**A target density among crystals that contain magnesium**

This search goes through 14 crystals that contain magnesium one at a time, calculating the density with rigid-ion Morse in LAMMPS, until one reaches 6.12 g/cm³ within 0.10 g/cm³. Each candidate's mean atomic mass, already known, is given below.

```
candidate   structure  mean atomic mass (u)
MgZnO2            R3m                  30.4
MgZn3O4          C2/m                  35.6
MgZn3O4            Cc                  35.6
Mg4Zn3NiO8       P3m1                  30.0
Mg2SiO4          Pnma                  20.1
MgAl4CoO8       F-43m                  22.8
MgSiSnO5         Amm2                  31.4
Mg3ZnSi2O8      P-3m1                  23.0
MgZnAl4O8          Cm                  23.3
MgZn2O3        I4/mmm                  33.8
Mg3ZnO4        I4/mmm                  25.3
Sr2MgSn2O7    P-42_1m                  45.7
MgNi2O3         P-3m1                  31.6
MgNiO2           R-3m                  28.7
```

The choice is guided by earlier results for crystals that contain magnesium: in these, a higher mean atomic mass usually comes with a higher density.

We began with MgNiO2, which gives 5.10 g/cm³.

That is too low, so next is a crystal with a higher mean atomic mass: MgZn3O4 (C2/m), at 35.6 u. It gives 6.44 g/cm³.

From the last two runs, a linear estimate points to a mean atomic mass of about 34.0 u. MgZn2O3, with 33.8 u, is closest among the rest and yields 6.10 g/cm³.

This is the crystal sought, so the search ends here.